So for BiSbTeSe2 (single layer), we're looking for the biaxial strain in its plane where the electron affinity comes out at 4.978 eV, within 0.020 eV. The runs are rSCAN, done in GPAW. We didn't relax the structures in this step. They'd been relaxed with PBEsol before. We can't pick any setting we like. We can run at 0, +0.75, +1.5 and +2.25 %, and only there.

First run: 0 %. Result: 4.658 eV.
Too low at the extreme setting. So we can drop that end and look only the other way. +0.75 % is next. The result is 4.769 eV.
The straight line through the last two results reaches the target near +2.16 %. So next is +2.25 %, the closest we have. That gives 4.979 eV.
That is within the tolerance. We stop here.